Among 12 crystals of two elements, we looked for a crystal whose volume per atom came to 11.0 Å³, to within 1.0 Å³, running PBE+SOC in the unnamed code for one candidate at a time.

We already had the mean atomic mass for each candidate, as the table below shows.

| candidate | mean atomic mass (u) |
|---|---|
| CdS (wurtzite) | 72 |
| ZrB2 (P6/mmm) | 38 |
| MoP (WC type) | 63 |
| HfB2 (P6/mmm) | 67 |
| CdSe (zinc blende) | 96 |
| GaAs (WC type) | 72 |
| BAs (zinc blende) | 43 |
| BiTe3 (R3m) | 148 |
| RbBr (CsCl type) | 83 |
| CuO (zinc blende) | 40 |
| KBr (CsCl type) | 60 |
| BaTe (rock salt) | 132 |

Among crystals of two elements, earlier results showed a higher mean atomic mass mostly going with a larger volume per atom, and that guided which candidate we picked. First up was GaAs. Its volume per atom was 20.7 Å³. The value was too high. Next came BAs, a crystal with a lower mean atomic mass (43 u), and it gave 13.9 Å³. To bring the value down, the next pick had a lower mean atomic mass. It was ZrB2, whose mean atomic mass was 38 u, and the result was 10.3 Å³. That result met the target, and we were done after three runs.